Which of the films that contain chromium reaches the wanted maximum atomic spin moment

Among 11 films that contain chromium, which has a maximum atomic spin moment of 2.672 μB, within 0.060 μB? To find out, we calculated the maximum atomic spin moment of one candidate at a time with PBEsol in GPAW 26.7.0.

The following table lists the mean nearest-neighbour distance of each candidate, taken from earlier calculations.

| candidate | crystal structure | film | mean nearest-neighbour distance (Å) |
|---|---|---|---|
| HfTiCrN3(010) | Imm2 | 4.3 Å | 2.083 |
| CrW2Sn6(0001) | – | 7 Å, W at the surface | 2.805 |
| MnCrAl2Ge2(100) | – | 8 Å, Cr at the surface | 2.482 |
| Cr3Se4(001) | C2/m | 11.2 Å | 2.435 |
| CrTe(10-10) | NiAs type | 3.5 Å | 2.748 |
| TiCrSe2(11-20) | P-3m1 | 5.4 Å | 2.479 |
| CrPbO4(010) | Cmmm | 6.7 Å | 1.949 |
| CrPtSbAs(10-10) | – | 7 Å, As at the surface | 2.611 |
| CrB(001) | – | 9 Å, Cr at the surface | 1.936 |
| ZnCrTe2(11-20) | R-3m | 7.9 Å | 2.675 |
| NaCrSe2(11-20) | R-3m | 7.4 Å | 2.547 |

For films that contain chromium, earlier results indicate that the maximum atomic spin moment is mostly larger where the mean nearest-neighbour distance is larger. The choice of candidates follows this trend. For the first candidate, CrPtSbAs(10-10), the calculation yields a maximum atomic spin moment of 2.952 μB. This is too high, so the next candidate should have a smaller mean nearest-neighbour distance. We chose MnCrAl2Ge2(100), with a mean nearest-neighbour distance of 2.482 Å, which gives 2.237 μB. From the last two results, a straight line suggests a mean nearest-neighbour distance of about 2.560 Å. The nearest candidate still available is NaCrSe2(11-20), with 2.547 Å, and its result is 2.832 μB. Taken together, the results so far and the rule that guided the search place the wanted crystal at a mean nearest-neighbour distance between 2.482 Å and 2.547 Å. None of the candidates not yet computed falls within this interval, so the search ends here. The closest result was obtained for NaCrSe2(11-20), at 2.832 μB.